### On the biaxial strain in the (100) plane required for a chosen density in Sr2CuWO6 (I4/m)

The aim is to find the biaxial strain in the (100) plane that brings the density of Sr2CuWO6 (I4/m) to 6.670 g/cm³ with a tolerance of 0.010 g/cm³. Calculations are carried out at the CHGNet 0.3.0 level in the chgnet package. The search is restricted to the discrete settings -1.5, -0.75, 0, +0.75 and +1.5 %.

The first calculation, at 0 %, gives 6.615 g/cm³. The present value is too low. Because stretching a crystal usually lowers its density, the appropriate next setting is -1.5 %, and this yields 6.730 g/cm³. A linear estimate based on the last two runs places the target near -0.72 %. The closest setting available is -0.75 %, which yields 6.672 g/cm³. As this matches 6.670 g/cm³ within the tolerance, the procedure is complete after three runs.